Which of the crystals that contain antimony has the wanted density

Goal: among 10 crystals that contain antimony, one with a density of 7.431 g/cm³, within 0.200 g/cm³. The density is calculated per candidate with r2SCAN in VASP 6.6.1.

The following table gives the known mean atomic mass for each candidate.

```
candidate	mean atomic mass (u)
La5Sb3 (P6_3/mcm)	132.5
Pd2Sb2PI (P2_1)	102.4
Ga2SbAs (P-6m2)	84.0
GaInSb2N4 (Pm)	60.5
Rh3Sb (Cu3Au type)	107.6
AlSb (rock salt)	74.4
GaSb (P4/mmm)	95.7
Al5Sb3As2 (R3m)	65.0
Ru4SbP (P4mm)	92.8
Ga4Sb3As (Amm2)	89.9
```

For crystals that contain antimony, earlier results link a higher mean atomic mass to a higher density in most cases. The choice of candidates follows this rule.

The first candidate is GaInSb2N4. Its density comes out as 6.075 g/cm³. Since the value is below the target, the next choice is AlSb, whose mean atomic mass is higher at 74.4 u. The result is 5.249 g/cm³. Against expectation, AlSb moved the result away from the target. The mean atomic mass alone does not decide, and the search continues. Since the value is below the target, the next choice is GaSb, whose mean atomic mass is higher at 95.7 u. The result is 6.284 g/cm³. This is too low, so the next candidate has a higher mean atomic mass: Rh3Sb, with 107.6 u. It gives 11.789 g/cm³. The last two results, joined by a straight line, point to a mean atomic mass near 98.2 u. Running Pd2Sb2PI, whose mean atomic mass of 102.4 u is the nearest among those left, gives 7.559 g/cm³. This crystal is the one that was looked for, and the search ends.